Finding the pressure that gives LiAlO2 (R-3m) the wanted lattice parameter a

Let's find which pressure brings the lattice parameter a of LiAlO2 (R-3m) to 2.774 Å, within 0.004 Å. The calculations use rigid-ion Morse in LAMMPS. The set of possible runs is limited to 0, 3, 6 and 12 GPa.

The first run, at 0 GPa, gives 2.806 Å. The current value is too high. It is known that pressure usually shortens the lattice parameters. Following that, the next setting is 3 GPa, with a result of 2.795 Å. A linear estimate from the last two points puts the target near 8.7 GPa. So we go to 6 GPa, the closest available setting, and get 2.785 Å. A straight line through the last two results hits the target at roughly 9.3 GPa. The nearest setting to that is 12 GPa, which gives 2.767 Å. Here we run out of settings. The target, 2.774 Å, falls between the results for 6 GPa and 12 GPa, which sit next to each other in the list, yet both miss the tolerance. The nearest is 12 GPa with 2.767 Å, and a linear estimate between them puts the target at roughly 9.7 GPa.